### Finding the strain along [001] under uniaxial stress that gives Sc4InN5 (Immm) the wanted density

The question is at which strain along [001] under uniaxial stress the density of Sc4InN5 (Immm) reaches 5.448 g/cm³, within 0.005 g/cm³. We answer it with LDA calculations in VASP. Runs exist for -1.2, 0, +1.2 and +2.4 %. Those are the only settings we can pick from.

The first run, at 0 %, gives 5.412 g/cm³. The current value is too low. It is known that stretching a crystal usually lowers its density. Following that, the next setting is -1.2 %, with a result of 5.449 g/cm³. Since this is within the tolerance of the target value, there is no need for another run.